The question here: at what strain along [0001] under uniaxial stress does the uniaxial stress of ScGaN2 (R-3m) reach −2.437 GPa, within 0.500 GPa? We answer it with MACE-MPA-0 calculations in MACE. Calculations can be done at -1.5, -0.75, +0.75 and +1.5 % and at no other settings.

A first run at +1.5 % comes out at 5.085 GPa. So far the result is too high. We know that more stretching needs more tensile stress. That points us to +0.75 %, and this run gives 2.574 GPa.

Going by a straight line through the two latest runs, the target sits at about −0.75 %. We run at −0.75 % and obtain −2.678 GPa. This is within the tolerance, and no further runs are needed.